Finding the biaxial strain in the (0001) plane that gives CdZnS2 (R3m) the desired mean nearest-neighbour distance

This section follows a search for the biaxial strain in the (0001) plane that brings the mean nearest-neighbour distance of CdZnS2 (R3m) to 2.385 Å, with a tolerance of 0.001 Å, based on PBE runs in GPAW. Runs are available at -3, -2, -1 and 0 % and at no other settings, which means the setting in question can only be one of these.

The search begins at 0 %, where the result is 2.407 Å. It is known that stretching a crystal usually moves its atoms apart. With the current value too high, this pointed the search toward -2 %, and the run there gave 2.393 Å. From a straight line through the last two runs, the target should be reached at about -3.1 %. The next run is therefore made at -3 %, the nearest setting available, and gives 2.385 Å. This satisfies the tolerance, and the search is complete.